Calculations with PBEsol in VASP seek the biaxial strain in the (11-20) plane at which the mean nearest-neighbour distance of Na3Sb (P6_3/mmc) equals 3.039 Å, within 0.005 Å. Runs can be made at -2.4, -1.2, 0, +1.2 and +2.4 % only.

A first calculation at 0 % yields 3.100 Å. The result so far was too high. Since stretching a crystal usually moves its atoms apart, the next run used −2.4 %. It gave 3.039 Å. The value is within the tolerance of the target, so the search stopped.